At which share of S replaced by Te does the density of states near the Fermi level of HfSn2SeS5 (single layer) reach 0.253 states/eV per atom, within 0.005 states/eV per atom? I answer this question with r2SCAN calculations in the unnamed plane-wave code. All structures come from an earlier relaxation with PBE. For this question, I am limited to 40, 60, 80 and 100 %.

The first run, at 100 %, gives 0.309 states/eV per atom. My first run used a setting at the end of the range, and its value came out too high. Only settings on one side remain, so I try 60 % next, which gives 0.209 states/eV per atom. Fitting a straight line through the two latest runs, I estimate 78 %. At 80 %, the closest setting available, the value is 0.252 states/eV per atom. That is close enough to the target of 0.253 states/eV per atom, and I stop after three runs.